**Targeting a given formation energy within crystals of three elements**

Which of 12 crystals of three elements has a formation energy of −2.035 eV/atom within 0.070 eV/atom? To answer this, the formation energy was calculated candidate by candidate using SevenNet-l3i5 in SevenNet.

Values of the mean nearest-neighbour distance from earlier calculations are collected below for all candidates.

```
candidate           mean nearest-neighbour distance (Å)
CuPtGe2 (Pnnm)                                   2.5671
Sr3Si2P4 (C2/c)                                  2.5200
TiNb5N6 (P-3m1)                                  2.1995
Ru4Si3Ge (R3)                                    2.4056
Li3InS2 (Cmme)                                   2.3850
ZnSiO3 (Pmn2_1)                                  1.6722
Zr2VRe3 (P6_3/mmc)                               2.7430
Ga3InO6 (R32)                                    2.0002
La9Pd4Pt2 (P1)                                   2.9954
La2CCl (R-3m)                                    2.7748
CdNi2Si (P6_3/mmc)                               2.4188
MgHgF4 (Cmmm)                                    2.0756
```

The choice of candidates relied on earlier results for crystals of three elements, in which the formation energy is mostly higher where the mean nearest-neighbour distance is larger. First, Li3InS2 was calculated. The result is −0.772 eV/atom. Too high. Moving to a smaller mean nearest-neighbour distance, the next candidate is ZnSiO3 (1.6722 Å), which yields −2.081 eV/atom. This crystal is the one sought, and the search ends after two runs.